## Which share of C replaced by B gives LiC6 (P6/mmm) the right lattice parameter a

Here we're looking for the share of C replaced by B that gives LiC6 (P6/mmm) a lattice parameter a of 4.3399 Å, within 0.0020 Å. The calculations are done with PBEsol in Quantum ESPRESSO 7.5. Keep in mind that the choices are 0, 2.78, 5.56 and 8.33 %. We can't do a run at any other setting.

The first run, at 0 %, gives 4.3096 Å. Too low on the first try, and that was at the end of the range, so there is nothing further in that direction. We go to 2.78 %, which comes out at 4.3251 Å.

If you draw a straight line through the last two points, it reaches the target near 5.4 %. So we go to 5.56 %, the closest available, and get 4.3413 Å. This result meets the target within the tolerance, and with three runs made, we're finished.

For reference, this is the full list of runs, kept in the order we ran them.

```
share replaced (%)   a (Å)
0                   4.3096
2.78                4.3251
5.56                4.3413
```